Which of 10 crystals that contain arsenic reaches an electronic permittivity of 5.76, within 0.20? Candidates are calculated one after another with PBEsol in the unnamed code.

The table lists the band gap of every candidate, taken from earlier calculations.

\begin{tabular}{lrr}
\hline
candidate & structure & band gap (eV) \\
\hline
ZnAlAsSe & R3m & 1.341 \\
Al2Ga4AsP5 & Pmm2 & 1.331 \\
MgBe2As2 & P-3m1 & 0.344 \\
AlAs & zinc blende & 1.344 \\
LuScAs2O8 & I-4m2 & 3.808 \\
RbLuAsI & R3m & 1.929 \\
Al3As2P & Cmc2\_1 & 1.704 \\
Ga3As2PO12 & C2 & 3.486 \\
Al2Ga2AsP3 & Cm & 1.383 \\
Al3AsP2 & P-4m2 & 1.205 \\
\hline
\end{tabular}

In earlier results for crystals that contain arsenic, the band gap and the electronic permittivity mostly move in opposite directions. A candidate with a larger band gap is therefore expected to have a lower electronic permittivity.

1. First run: Al2Ga2AsP3, giving 9.83.
2. To bring the value down, Ga3As2PO12 (band gap 3.486 eV, so larger) is tried: 3.02.
3. RbLuAsI follows, chosen for its smaller band gap of 1.929 eV. Result: 6.34.

The search rule, applied to the data collected, narrows the required band gap to between 1.929 eV and 3.486 eV. None of the candidates still untested lies inside these limits. RbLuAsI came closest, with 6.34. The search is therefore stopped without a crystal that meets the target of 5.76.